## Matching a set longitudinal speed of sound within crystals of the NiAs type

The search covers 12 crystals of the NiAs type and seeks a longitudinal speed of sound of 4.840 km/s, within 0.200 km/s, using MACE-MPA-0 in MACE 0.3.16 for one candidate after another.

The table below lists the mean nearest-neighbour distance for each candidate, taken from earlier calculations.

```
candidate  mean nearest-neighbour distance (Å)
PdSb                                      2.79
AlSb                                      2.87
GaP                                       2.58
CoCu                                      2.50
CoRu                                      2.58
ZrN                                       2.31
PtBi                                      2.85
TiAl                                      2.84
SmY                                       3.57
NiPd                                      2.63
NbSe                                      2.64
PbS                                       3.02
```

Among crystals of the NiAs type, a larger mean nearest-neighbour distance mostly goes with a lower longitudinal speed of sound, according to earlier results. The search uses this to choose candidates. The first candidate is ZrN. Its longitudinal speed of sound is 7.583 km/s. Since the value lies above the target, the search picks AlSb, whose mean nearest-neighbour distance of 2.87 Å is larger. It gives 3.742 km/s. A straight line through the last two results reaches the target at a mean nearest-neighbour distance near 2.71 Å. Nearest among those left is NbSe (2.64 Å), with a result of 5.852 km/s. By a linear estimate, the target corresponds to a mean nearest-neighbour distance of about 2.75 Å. Of the candidates left, PdSb with 2.79 Å comes closest and returns 3.920 km/s. The search ends without a match. The results so far and the rule that guides the search place the wanted crystal at a mean nearest-neighbour distance between 2.64 Å and 2.79 Å, but no untried candidate falls in that range. The closest result belongs to PdSb, at 3.920 km/s.